# Searching crystals of space group Fmmm for a given Fermi velocity

The question here is which of 10 crystals of space group Fmmm has a Fermi velocity of 7.752 ×10⁵ m/s, within 0.200 ×10⁵ m/s. We calculate the Fermi velocity one candidate at a time with PBEsol in the unnamed plane-wave code.

Here is the volume per atom for each candidate, known from earlier calculations:

```
candidate  volume per atom (Å³)
Fe2Co                    10.973
TiW2                     15.675
WMo2                     15.450
Ta2F                     15.686
NbW2                     16.196
TaMo2                    16.018
V2F                      11.945
TaW2                     16.215
AlW2                     15.345
Nb2F                     15.534
```

To choose the next candidate, we lean on earlier results for crystals of space group Fmmm, which show that those with a larger volume per atom mostly have a higher Fermi velocity. First up is TaW2, with a Fermi velocity of 7.976 ×10⁵ m/s. Too high. TaMo2, whose volume per atom is 16.018 Å³, is smaller in volume per atom and gives 7.791 ×10⁵ m/s. So this crystal is the one we wanted, and we are done.